## ZnSiN2 (R3m): setting the lattice parameter a by pressure

The question is which pressure brings the lattice parameter a of ZnSiN2 (R3m) to 3.037 Å, within 0.004 Å. Calculations with PBE+D3(BJ) in SIESTA 5.4.2 answer it. Runs are possible only at 0, 5, 10 and 15 GPa.

Run one is at 0 GPa. It gives 3.061 Å. The value so far is too high. It is known that pressure usually shortens the lattice parameters. This points to 5 GPa. The run there gave 3.035 Å. The result lies within the tolerance. No further runs are needed.